The question is at which biaxial strain in the (0001) plane the Young's modulus of ZnSiN2 (P3m1) reaches 228.4 GPa, within 1.0 GPa. I answered it with PBEsol calculations in Quantum ESPRESSO 7.5. The available settings for runs are -2, -1, 0, +1 and +2 %, and no others.

Starting at 0 % gives 243.2 GPa. The value lies above the target. To learn which way to go, a second run was made at -2 %, giving 256.2 GPa. The last two runs give a linear estimate of about +2.3 %. The next run is at +2 %, the nearest setting, and gives 228.9 GPa. The result is within the tolerance. The search is finished after three runs.